Tuning the change in volume per atom of LaYO3 (P3m1) by pressure

For LaYO3 (P3m1), the question was at which pressure its change in volume per atom would equal -2.4 %, to within 0.3 %. Runs with vdW-DF-cx in SIESTA were made to answer it. Runs could be performed only at 2.5, 5, 7.5 and 10 GPa.

Starting at 5 GPa, the first result was -3.5 %. Too low a value had been obtained, and with only one run the direction was unclear. At 2.5 GPa, the second run gave -1.8 %. The target of -2.4 % lay between the results for 2.5 GPa and 5 GPa, which were neighbouring settings, but neither result was within the tolerance. The closer of the two was 2.5 GPa, with -1.8 %. A straight line between the two results reached the target at about 3.4 GPa.